Question: at which strain along [1-100] under uniaxial stress does Te (P3_121) reach a density of 6.579 g/cm³, to within 0.006 g/cm³? The answer comes from PBE+D3(BJ) calculations run in VASP 6.6.1. We only have calculations at -2, -1, 0, +1 and +2 %, so those are the settings to choose from.

We start at 0 %, which gives 6.608 g/cm³.

So far the result is too high. We know that stretching a crystal usually lowers its density, so the search moves to +1 %. That run gives 6.576 g/cm³.

That result is within the tolerance, which ends the search.

By interpolation between runs, the setting for exactly 6.579 g/cm³ is about +0.91 %.